Which of 9 films with (0001) faces reaches a maximum atomic spin moment of 1.63 μB, within 0.10 μB? To answer this, the maximum atomic spin moment is calculated with WC in FLEUR MaX-R8.1, one candidate after another. Before these calculations were carried out, the crystal structures had been relaxed with a different method, PBE.

Previous calculations supply the density of states near the Fermi level of all candidates considered here, which are listed in the following table.

```
candidate,crystal structure,film,DOS within 0.2 eV of the Fermi level (states/eV per atom)
Fe2Ni2W(0001),–,"8 Å, W at the surface",1.1
Sm(0001),R-3m,6.1 Å,8.1
Al3Fe2(0001),–,"12 Å, Fe at the surface",1.1
Fe2Ni2Ru(0001),–,"8 Å, Ru at the surface",1.2
CoCu2(0001),P-3m1,19.0 Å,0.9
Cr2CN(0001),P-3m1,8.1 Å,0.7
TiAg2(0001),–,"14 Å, Ti at the surface",0.9
Co(0001),hcp,14.1 Å,0.9
Fe3Ni2(0001),–,"8 Å, Fe at the surface",1.4
```

For films with (0001) faces, earlier results indicate that a higher density of states near the Fermi level mostly comes with a larger maximum atomic spin moment. This relation is used to direct the search.

The first crystal calculated is Fe3Ni2(0001), which gives 3.03 μB. The result is too high, so a candidate with a lower density of states near the Fermi level is needed, and CoCu2(0001), at 0.9 states/eV per atom, gives 1.63 μB. This crystal is therefore the one that was sought, and the search ends here.